# Search over biaxial strain in the (0001) plane for a chosen band gap of ZnS (P6_3mc)

Which biaxial strain in the (0001) plane brings the band gap of ZnS (P6_3mc) to 2.237 eV, give or take 0.009 eV? The answer comes from PBEsol calculations in SIESTA 5.4.2. At present, the runs are limited to 0, +0.5, +1 and +1.5 %.

The search opens with a run at 0 %, which gives 2.352 eV.

With the first run at an extreme setting and a result above the target, there is no room to go further out. The search continues with +1 % and obtains 2.241 eV.

With the target of 2.237 eV met within the tolerance, the search ends.